This search looks for the biaxial strain in its plane that brings the band gap of WMoTeS3 (single layer) to 1.14 eV, to within 0.03 eV, using r2SCAN in VASP. Runs are available at 0, +0.8, +1.6 and +3.2 % and at no other settings.

A first calculation at +3.2 % yields 0.84 eV. Since the opening run was already at an extreme setting and fell short, the search could only move in one direction from there. It turned next to +1.6 %, which yields 1.13 eV. With that, the target of 1.14 eV is met within the tolerance, and two runs turned out to be enough.